## Searching among crystals that contain iron for a given density of states near the Fermi level

Which of 10 crystals that contain iron has a density of states near the Fermi level of 0.88 states/eV per atom, within 0.03 states/eV per atom? To find out, the density of states near the Fermi level is calculated with PBE in CP2K 2026.2 for one candidate at a time. The table below lists the mean atomic mass of each candidate, which is already known.

| candidate | mean atomic mass (u) |
|---|---|
| FeWB8 (C2/m) | 33 |
| YFeO3 (cubic perovskite) | 39 |
| SrCaFe2O4 (I4/mmm) | 38 |
| Ba2NbFeO6 (P4/mmm) | 52 |
| MnFeNiPt (Pmmm) | 91 |
| Ti2FeSeS3 (Cm) | 47 |
| Mn4FeNi5 (P4/mmm) | 57 |
| MnFeB8 (C2/m) | 20 |
| ZrFeP (P-62m) | 59 |
| FeRu2Si (Heusler) | 72 |

Among crystals that contain iron, a higher mean atomic mass has mostly gone together with a higher density of states near the Fermi level in earlier results, and the search makes use of this.

A first calculation, for FeWB8, yields a density of states near the Fermi level of 0.11 states/eV per atom. Below the target as it is, this result calls for a crystal with a higher mean atomic mass. The choice falls on MnFeNiPt, with 91 u, which gives 0.96 states/eV per atom. This is too high, so a crystal with a lower mean atomic mass comes next: FeRu2Si, with 72 u. It gives 0.57 states/eV per atom. In this case the search yields no crystal that meets the requirement. According to the calculations and the rule that directed the choice of candidates, the mean atomic mass sought lies between 72 u and 91 u. None of the untried crystals has a value there. The closest of the results, 0.96 states/eV per atom, was obtained for MnFeNiPt in the course of three runs.